**Search over biaxial strain in the (0001) plane for a target minimum direct gap in LiAlO2 (R-3m)**

The aim here is to find the biaxial strain in the (0001) plane at which the minimum direct gap of LiAlO2 (R-3m) reaches 5.6 eV within 0.1 eV, using PBE calculations in the unnamed plane-wave code. Runs are available at -2.4, -1.2, 0, +1.2 and +2.4 % and at no other settings, which means the setting in question can only be one of these.

Starting at 0 %, the calculation gives 6.3 eV. This is too high, and since one run alone does not show which way to go, a second run is made at +1.2 %, giving 6.0 eV. A straight line through the last two runs reaches the target at about +2.8 %, so the nearest available setting, +2.4 %, is taken next and gives 5.6 eV. Since the value is within the tolerance, the search ends at this run, having used three runs in total.